Calculations with LDA in SIESTA 5.4.2 were used to determine the strain along [110] under uniaxial stress at which the mean nearest-neighbour distance of Si (diamond) reaches 2.343 Å, within 0.002 Å. No settings other than -2.4, -1.2, 0, +1.2 and +2.4 % were considered in the calculations.

The search is started at 0 %, where 2.346 Å is obtained. The next run used −2.4 %, which gave 2.327 Å. This setting was chosen on the side indicated by physics, since stretching a crystal usually moves its atoms apart and the preceding value was too high.

With the target between the values at −2.4 % and 0 %, −1.2 % is chosen next, giving 2.337 Å. Although 2.343 Å is bracketed by the results for −1.2 % and 0 %, which are neighbouring settings, neither result is close enough to it. No finer setting is available. The best result is 2.346 Å, for 0 %, and linear interpolation puts the target at about −0.4 %.